Calculations with PBE in CP2K were run to find the biaxial strain in the (001) plane that brings the volume per atom of K2PdF4 (I4/mmm) to 17.492 Å³, within 0.030 Å³. Runs are restricted to -3, -2, -1 and 0 %, and no intermediate settings can be computed.

The search begins at -1 %, which gives 17.919 Å³.

So far the value is too high. Since stretching a crystal usually gives it more volume, the next setting lies on the side that corrects this, and -3 % gives 17.512 Å³.

Since the result falls within the tolerance of the target, the search ends.